**The lattice parameter c of Ti3TaSi4 (Pmmm) as a function of share of Si replaced by Sn, with a search for a target value**

I look for the share of Si replaced by Sn at which the lattice parameter c of Ti3TaSi4 (Pmmm) comes to 7.738 Å, within 0.010 Å, using PET-OMAD-S in UPET 0.3.1. I can give results for 0, 6.25, 12.5 and 25 % only, since these are the settings at which runs are possible.

The first run, at 6.25 %, gives 7.592 Å. The value is too low. With only one run the direction is unknown, so I try 0 % next, which gives 7.553 Å.

The last two runs, joined by a straight line, point to about 29.6 %. I take 25 % as the nearest setting and obtain 7.744 Å. This falls within the tolerance, so I ended the search.